The task is to find, among 11 crystals with the half-Heusler structure, one with a density of 4.872 g/cm³, to within 0.300 g/cm³. Each candidate needs its own WC calculation in GPAW 26.7.0. Here is the known mean atomic mass of each candidate.

| candidate | mean atomic mass (u) |
|---|---|
| TaPtSi | 134.7 |
| ScPdSb | 91.0 |
| ZrInAu | 134.3 |
| TiInAu | 119.9 |
| ScNiSb | 75.1 |
| TiCoSb | 76.2 |
| NbNiSi | 59.9 |
| ZrCoSb | 90.6 |
| LiZnAs | 49.1 |
| HfInAu | 163.4 |
| TiAlMo | 56.9 |

Past results for crystals with the half-Heusler structure guide the search. In these crystals a higher mean atomic mass mostly means a higher density.

1. You start with ZrInAu, which gives 10.101 g/cm³.
2. Too high, so you choose NbNiSi, whose mean atomic mass is lower at 59.9 u. The calculation gives 6.718 g/cm³.
3. The result lies above the target. You move to a lower mean atomic mass and pick LiZnAs (49.1 u), which yields 4.775 g/cm³.

That matches the target of 4.872 g/cm³, and the search ends after three runs.